Calculations with PBE+D3 in CP2K are used to search 8 crystals that contain tin for one whose bulk modulus comes to 37.3 GPa, allowing a deviation of 4.0 GPa, with one candidate calculated at a time. As a starting point, the table below collects the formation energy of each candidate, as obtained in earlier calculations.

| candidate | formation energy (eV/atom) |
|---|---|
| SiSnC2 (P6_3mc) | 0.47 |
| SiGeSn2 (P-4m2) | 0.12 |
| In2Ag4SnSb (Pmm2) | 0.05 |
| SnS2 (I-42d) | −0.35 |
| SnPbCl6 (R3) | −1.10 |
| Ge9Sn (Imm2) | 0.02 |
| CdSnN2 (P-4m2) | 0.24 |
| Sn2TeSeS2 (P3m1) | −0.28 |

Among crystals that contain tin, a higher formation energy has mostly gone together with a higher bulk modulus in earlier results, which provides a guide for the search.

1. The first crystal calculated is SnS2 (I-42d), which gives 19.5 GPa.
2. Since this is too low, a crystal with a higher formation energy is taken next: Ge9Sn, with a formation energy of 0.02 eV/atom, which gives 53.9 GPa.
3. A linear estimate from the two latest results gives a formation energy of about −0.16 eV/atom for the target, and Sn2TeSeS2, which at −0.28 eV/atom comes nearest among the remaining crystals, gives 29.1 GPa.

After three runs, the search ends without a match. Taken together with the rule that guided the selection, the results so far place the wanted crystal at a formation energy between −0.28 eV/atom and 0.02 eV/atom, yet none of the candidates still untried falls within that interval. The closest result obtained was that of Sn2TeSeS2, at 29.1 GPa.